Matching a target change in volume per atom within cadmium-doped crystals

The question is which of 10 cadmium-doped crystals reaches a change in volume per atom of 2.6 %, within 0.1 %. Each candidate is calculated in turn, with HSE06 in the unnamed plane-wave code.

The candidates and their distance to the site's neighbours, as known from earlier calculations, are as follows.

| candidate | crystal structure | defect | mean distance to neighbours (Å) |
|---|---|---|---|
| ZnSe | zinc blende | Cd-doped, cell of 54 atoms | 2.61 |
| SrAl4O7 | C2/c | Cd-doped, cell of 48 atoms | 2.15 |
| Ca2SnO4 | Pbam | Cd-doped, cell of 28 atoms | 2.21 |
| AuSn | NiAs type | Cd-doped, cell of 32 atoms | 2.93 |
| Pd5GeSn | P4/mmm | Cd-doped, cell of 28 atoms | 2.86 |
| ZnCN2 | I-42d | Cd-doped, cell of 48 atoms | 2.21 |
| BaIn9Ir2 | P6/mmm | Cd-doped, cell of 24 atoms | 3.15 |
| Ag2Au7 | P-31m | Cd-doped, cell of 27 atoms | 2.92 |
| Sc3InN | Pm-3m | Cd-doped, cell of 35 atoms | 3.14 |
| NbN | WC type | Cd-doped, cell of 36 atoms | 2.37 |

Earlier data on cadmium-doped crystals: distance to the site's neighbours and change in volume per atom mostly move in opposite directions. So a larger distance to the site's neighbours points to a smaller change in volume per atom. This guides the selection.

The first candidate, Cd-doped Ag2Au7, gives 0.6 %. The result is too low. Next is a crystal with a smaller distance to the site's neighbours: Cd-doped Ca2SnO4, with 2.21 Å. It gives 1.1 %. The last result is too low, so the search moves to a smaller distance to the site's neighbours. Cd-doped SrAl4O7 (2.15 Å) gives 2.6 %. This crystal meets the target. The search is complete.